### Selection of a crystal with a prescribed band gap from crystals that contain indium

Out of 11 crystals that contain indium, the search looks for one with a band gap of 1.131 eV ± 0.100 eV. Each candidate is calculated in turn with r2SCAN in VASP. Structural relaxation was carried out separately, with PBEsol, before the properties were computed.

The mean atomic mass, known for all candidates, is given in the table below.

```
candidate	mean atomic mass (u)
LuScInN3 (I4mm)	62.79
In3Au2Sn (R-3m)	142.85
LiInW2O8 (C2/c)	51.45
GaInTeSe (P4mm)	97.78
In12BiSb2As3P6 (P1)	93.37
In4As3N (Amm2)	87.26
InAs (wurtzite)	94.87
AlInBN3 (P2_1)	32.44
GaInP2 (P3m1)	61.62
YInN2 (P2_1/m)	57.94
CrInAsO6 (P312)	37.53
```

For crystals that contain indium, earlier results indicate that mean atomic mass and band gap mostly move in opposite directions. Candidates with a higher mean atomic mass are therefore expected to have a smaller band gap. For LuScInN3, the first crystal calculated, the band gap is 0.823 eV. This result is too low. A crystal with a lower mean atomic mass is therefore next. This is LiInW2O8, with a mean atomic mass of 51.45 u. It gives 3.416 eV. On a straight line through the last two points, the target corresponds to a mean atomic mass of approximately 61.44 u. The nearest remaining crystal, GaInP2 (61.62 u), gives 1.068 eV. The search therefore ends with this crystal, having required three runs in total.